The aim was to identify the shear strain between [0001] and [11-20] at which In2SbN (R3m) has a Fermi velocity of 4.944 ×10⁵ m/s, within 0.005 ×10⁵ m/s. To this end, PBEsol calculations were carried out with VASP. No runs are possible at settings other than 0, +1.5, +3 and +4.5 %.

A value of 5.006 ×10⁵ m/s resulted from the initial run at 0 %. The first run sat at the edge of the available settings and exceeded the target. The search therefore moved inward to +3 %, where the result was 4.946 ×10⁵ m/s. This is within the tolerance, and the search was therefore ended.